Here the question is which of 8 crystals of space group Pm that contain chlorine reaches a mean nearest-neighbour distance of 2.90 Å, within 0.02 Å. We answer it by calculating one candidate after another with r2SCAN in the unnamed plane-wave code.

For every candidate, the mean atomic mass is available beforehand and appears in the table below.

```
candidate     mean atomic mass (u)
Mg4ClF7                         22
Cs4Sn4BrCl11                    74
Cs4Sn4Br5Cl7                    83
Ba4ClF7                         60
Ca4ClF7                         27
LaScBr4Cl2                      72
Ag5PS4ICl                       72
Ca4Cl5F3                        33
```

Among crystals of space group Pm that contain chlorine, a higher mean atomic mass mostly goes with a larger mean nearest-neighbour distance, as earlier results show. The search uses this to pick candidates.

The search starts with LaScBr4Cl2, whose mean nearest-neighbour distance comes out at 2.79 Å.

That is too low, so the next candidate has a higher mean atomic mass: Cs4Sn4Br5Cl7, at 83 u. It gives 2.90 Å.

This matches the target of 2.90 Å, and the search stops after two runs.